# Finding a crystal with a wanted Fermi velocity among crystals that contain copper

Which of 9 crystals that contain copper has a Fermi velocity of 4.2 ×10⁵ m/s, within 0.2 ×10⁵ m/s? The Fermi velocity is calculated with RPBE in VASP, one candidate at a time. The structures used here had earlier been relaxed with PBE.

Each candidate comes with a known mean atomic mass:

| candidate | structure | mean atomic mass (u) |
|---|---|---|
| InNiCu | P3m1 | 79.0 |
| NiCu | P4/mmm | 61.1 |
| NiCu3 | R-3m | 62.3 |
| GaCuTe2 | R-3m | 97.1 |
| CoCu2 | I4/mmm | 62.0 |
| InCuPd | P3m1 | 94.9 |
| InCuAg | P3m1 | 95.4 |
| InCuTe2 | C2/m | 108.4 |
| InCoCu | P3m1 | 79.1 |

Among crystals that contain copper, a higher mean atomic mass mostly goes with a higher Fermi velocity, according to earlier results. The choice of candidate follows this. The search starts with InCuAg, which gives 10.6 ×10⁵ m/s. Too high, so the search moves to a lower mean atomic mass. NiCu, at 61.1 u, gives 2.7 ×10⁵ m/s. A straight line through the last two results puts the target at a mean atomic mass of about 67.6 u. Of those left, NiCu3 comes nearest (62.3 u), and it gives 5.3 ×10⁵ m/s. That is too high, so a crystal with a lower mean atomic mass comes next: CoCu2, with 62.0 u. It gives 3.5 ×10⁵ m/s. No untried candidate has a mean atomic mass between 62.0 u and 62.3 u, which is where the results so far and the search rule put the wanted crystal. The search therefore stops. Its closest result was 3.5 ×10⁵ m/s, for CoCu2.